# Identifying a crystal among crystals of space group Cm with a required Young's modulus

This brief records a search among 9 crystals of space group Cm for a Young's modulus of 44.7 GPa (tolerance 3.0 GPa). Each candidate is calculated in turn with UPET at the PET-OMat-S+D3(BJ) level. The volume per atom of each candidate is known from earlier calculations and is listed below.

```json
[
  {"candidate": "Al2Ga5InP8", "volume per atom (Å³)": 20.85},
  {"candidate": "ScAl2GaIn2N6", "volume per atom (Å³)": 12.86},
  {"candidate": "Bi5SbTe8Se", "volume per atom (Å³)": 32.83},
  {"candidate": "Al3GaIn2P6", "volume per atom (Å³)": 21.85},
  {"candidate": "Sn3Se4S2", "volume per atom (Å³)": 24.80},
  {"candidate": "Al2Ga5InSb8", "volume per atom (Å³)": 29.67},
  {"candidate": "As4P3I3", "volume per atom (Å³)": 25.36},
  {"candidate": "In4B3P7", "volume per atom (Å³)": 18.37},
  {"candidate": "Al2Ga5InAs8", "volume per atom (Å³)": 23.56}
]
```

In earlier results for crystals of space group Cm, the volume per atom and the Young's modulus mostly move in opposite directions, so that a larger volume per atom tends to accompany a lower Young's modulus. This informs the choice of candidate.

For the first candidate, In4B3P7, the Young's modulus comes out as 127.4 GPa. The last value being too high, Al2Ga5InSb8 follows, with a larger volume per atom of 29.67 Å³. It returns 66.8 GPa. Being too high, the last result points to a larger volume per atom. Bi5SbTe8Se, with 32.83 Å³, is calculated next and gives 46.5 GPa. This is the crystal that was sought, and the search ends here.